Runs in VASP with PBEsol are used to find the biaxial strain in the (11-20) plane at which the density of AlInO3 (R3c) comes to 6.13 g/cm³, to within 0.01 g/cm³. The available settings are -0.5, 0, +0.5 and +1 %, and no others.

Starting at +1 %, the value comes out at 6.09 g/cm³. The value so far is too low. Since stretching a crystal usually lowers its density, the next setting is +0.5 %, on the side this points to. It gives 6.13 g/cm³. The result is within the tolerance. The search is complete after two runs.